**Which of the point defects in crystals that contain palladium meets a change in volume per atom target**

The search covers 11 point defects in crystals that contain palladium. Sought: a change in volume per atom of 1.2 % within 0.1 %, calculated with PBEsol in the unnamed plane-wave code, one candidate per run. Candidates and their distance to the site's neighbours from prior calculations:

| candidate | crystal structure | defect | mean distance to neighbours (Å) |
|---|---|---|---|
| LiPd2Sn | Heusler | Au-doped, cell of 32 atoms | 2.7573 |
| NiPdGe | P4/nmm | Si-doped, cell of 24 atoms | 2.4336 |
| ScPdSb | half-Heusler | Sr-doped, cell of 24 atoms | 2.8699 |
| PdPt4 | C2/m | 8.33% Ni, +0.5% biaxial strain in the (001) plane | 2.7281 |
| PdPt3Si4 | Pm | Ga-doped, cell of 32 atoms | 2.6446 |
| PdSeS | Pca2_1 | P-doped, cell of 24 atoms | 2.3319 |
| InAuPd2Sn | P3m1 | Cd-doped, cell of 30 atoms | 2.8831 |
| Pd4S | P-42_1c | O-doped, cell of 40 atoms | 2.3785 |
| CeMgPd | P-62m | In-doped, cell of 27 atoms | 3.0992 |
| PdSe2 | Pa-3 | Rh-doped, cell of 24 atoms | 2.4944 |
| BaZnPdSb2 | P4/nmm | Pb-doped, cell of 30 atoms | 2.7964 |

Earlier results for point defects in crystals that contain palladium show that a larger distance to the site's neighbours mostly goes with a larger change in volume per atom. This guides the choice of the next candidate.

For PdPt4 with 8.33% Ni, calculated first, the result is -1.2 %. Since the value is below the target, Cd-doped InAuPd2Sn follows, with its larger distance to the site's neighbours of 2.8831 Å. It gives 1.6 %. Straight-line estimate: distance to the site's neighbours 2.8610 Å. Next: Sr-doped ScPdSb, at 2.8699 Å. Result 3.0 %. Contrary to the expected trend, Sr-doped ScPdSb ends up further from the target. The distance to the site's neighbours does not account for everything. A smaller distance to the site's neighbours should lower the result. Candidate Au-doped LiPd2Sn (2.7573 Å) gives 1.2 %. This crystal meets the target within tolerance, found after four runs. End of search.